The formation energy across crystals that contain hafnium and how to hit a target

This section looks for a crystal among 9 crystals that contain hafnium whose formation energy is -2.990 eV/atom, give or take 0.090 eV/atom. Candidates are calculated one by one with PBEsol in GPAW 26.7.0.

We already know the mean atomic mass of each candidate, collected in the table below.

| candidate | mean atomic mass (u) |
|---|---|
| ZrHfTi2O8 (Imm2) | 41.1 |
| Hf2TiVO8 (C2/m) | 48.6 |
| ZrHfSi2 (Pm) | 81.5 |
| Hf4SeS7 (R3m) | 84.8 |
| ZrHfSiGe (P2_1/m) | 92.6 |
| HfSnS4 (I-4) | 70.9 |
| ZrHfAlPd (F-43m) | 100.8 |
| Zr2HfN3 (Immm) | 67.2 |
| Hf2P2S (P-3m1) | 90.2 |

Earlier work on crystals that contain hafnium suggests a helpful rule for them: where the mean atomic mass is higher, the formation energy is mostly higher as well. This guides the choice.

Our first calculation, for ZrHfSiGe, yields -0.887 eV/atom.

Too high, so a lower mean atomic mass is called for. The next choice is Hf2TiVO8, at 48.6 u, and it yields -3.041 eV/atom.

That settles it: this is the crystal the search set out to find.